Problem: at which pressure does the lattice parameter a of CdSnO2 (P4mm) reach 3.9238 Å, within 0.0010 Å? We answer this with PBE+D3(BJ) calculations in Quantum ESPRESSO 7.5. Calculations are available only at the following settings: 0, 1.5, 3, 4.5 and 6 GPa.

The first run, at 0 GPa, gives 3.9690 Å.

Physics tells us that pressure usually shortens the lattice parameters. With the current value too high, the search moves to 3 GPa, which gives 3.9317 Å.

That step went the right way but not far enough, so the next run is at 4.5 GPa, further on. It gives 3.9237 Å.

Here the result meets the target within the tolerance, and the search is complete after three runs.